# Search over thickness of a film with (110) faces for a chosen ionisation energy in ZnTe (zinc blende)

Aim: find the thickness of a film with (110) faces at which ZnTe (zinc blende) has an ionisation energy of 5.138 eV, within 0.003 eV. Calculations with PBEsol in GPAW. Runs can be set up at 6.4, 10.7, 15 and 19.3 Å. Intermediate settings are not possible.

Initial setting 19.3 Å. Result: 5.132 eV. The starting setting was the end of the available range, and its value was too low. The search can move in one direction only. Next: 15 Å, giving 5.140 eV. The target was 5.138 eV, and this result is within tolerance. Done.